This section looks for a volume per atom of 47.36 Å³, to within 0.70 Å³, among 14 crystals of three elements. The volume per atom of each candidate is computed separately with revPBE+D3(BJ) in VASP 6.6.1. Each candidate's mean atomic mass is known beforehand and is given here.

| candidate | structure | mean atomic mass (u) |
|---|---|---|
| KTaO3 | cubic perovskite | 53.6 |
| Li2FeS2 | P-3m1 | 26.8 |
| CoPtO2 | R-3m | 71.5 |
| Pd3PbC | Pm-3m | 107.7 |
| CsSnI3 | cubic perovskite | 126.5 |
| BaTiO3 | P4mm | 46.6 |
| BaTiO3 | cubic perovskite | 46.6 |
| PbTiO3 | cubic perovskite | 60.6 |
| SrCu2As2 | I4/mmm | 72.9 |
| BiClO | P4/nmm | 86.8 |
| Sr3SnO | Pm-3m | 79.5 |
| Ge2Sb2Te5 | P-3m1 | 114.1 |
| GaIr3Si2 | P6/mmm | 117.1 |
| HfSiO4 | I4_1/amd | 45.1 |

Earlier results for crystals of three elements show that those with a higher mean atomic mass mostly have a larger volume per atom. This trend guides the choice of candidates. A first calculation for SrCu2As2 gives 18.09 Å³. The value is too low, so we turn to CsSnI3, whose mean atomic mass is higher at 126.5 u. Its result is 47.45 Å³. This result lies within the tolerance, so this crystal is the one looked for.